To find the shear strain between [1-100] and [11-20] at which NaLuS2 (R-3m) has a minimum direct gap of 4.30 eV (within 0.01 eV), I did a series of HSE06@PBE runs with GPAW. The crystal structures themselves come from an earlier relaxation with PBE. Bear in mind that the only settings available for runs are 0, +1.2, +2.4 and +3.6 %.

At 0 %, the starting point, the result was 4.44 eV. The first run used a setting at one end of the range, and its result was too high. That leaves only the settings on one side, so I tried +1.2 % next, which gave 4.39 eV. A straight line through the last two runs reaches the target at about +3.4 %. The nearest available setting is +3.6 %, which gave 4.28 eV. With the target somewhere between the values at +1.2 % and +3.6 %, the obvious next step was a run at +2.4 %. It came out at 4.34 eV. So the search ends without a match. The target, 4.30 eV, falls between the results for the neighbouring settings +2.4 % and +3.6 %, and neither is within the tolerance. The closest result is 4.28 eV, for +3.6 %. On a straight line between the two, the target would be met at about +3.2 %.